Here it is shown how one of 9 crystals that contain silicon can be found with an effective hole mass within 0.040 mₑ of 0.661 mₑ. Each calculation is made with PBEsol in VASP and covers a single candidate.

Before the search is started, the known values of band gap for the candidates are listed, taken from earlier calculations.

```
candidate	band gap (eV)
NaSi (C2/c)	1.1
CaCu2SiSeS3 (Cm)	1.4
Ti2SiSnO8 (I-4m2)	2.3
Si9Sn (I-4)	0.5
Hf3Si3N8 (P31c)	2.3
Zr3Si2O10 (C2/m)	2.7
SrHf2Si6PbO18 (P312)	4.2
YTaSi2O8 (I-4)	3.4
MgCu2SiSe4 (Pmn2_1)	0.9
```

The choice of candidates can be guided by earlier results for crystals that contain silicon. In those, the effective hole mass was mostly larger when the band gap was larger. The search is started with NaSi. Its effective hole mass comes out as 0.599 mₑ. The value is too low. The next candidate is therefore CaCu2SiSeS3, whose band gap of 1.4 eV is larger, and 0.659 mₑ is found for it. This result lies within the tolerance, and the search among the crystals is stopped here after two runs.